# A search among crystals that contain rubidium for a wanted value of minimum direct gap

The question is which of 8 crystals that contain rubidium has a minimum direct gap of 1.97 eV, within 0.20 eV. The minimum direct gap was calculated for one candidate at a time, with PBE0@PBE in GPAW. Structural relaxation was carried out separately, with PBE, prior to these calculations. Below, the candidates are listed with their mean atomic mass, known in advance.

| candidate | structure | mean atomic mass (u) |
|---|---|---|
| Rb2SnPbI6 | P4/mmm | 125.8 |
| Rb3K3Au2O2 | P-4m2 | 80.0 |
| RbAgIBr | R3m | 100.0 |
| Cs2RbF3 | I4/mmm | 68.0 |
| Rb2TeI6 | Fm-3m | 117.8 |
| Cs2Rb2Se3S3 | Cm | 77.0 |
| Rb2PtF6 | P-3m1 | 53.3 |
| RbLuO2 | R-3m | 73.1 |

For crystals that contain rubidium, previous results indicate that the mean atomic mass and the minimum direct gap tend to move in opposite directions: where the mean atomic mass is higher, the minimum direct gap is mostly smaller. This informs the order of candidates. The calculation for Rb2PtF6, the first candidate, gives 5.51 eV. Since the result is above the target, I chose a crystal with a higher mean atomic mass, namely RbAgIBr (100.0 u), which gave 4.06 eV. That is too high, so the next candidate should have a higher mean atomic mass: Rb2SnPbI6, at 125.8 u. It gave 2.01 eV. This is close enough: Rb2SnPbI6 gives 2.01 eV, so no further candidates were calculated.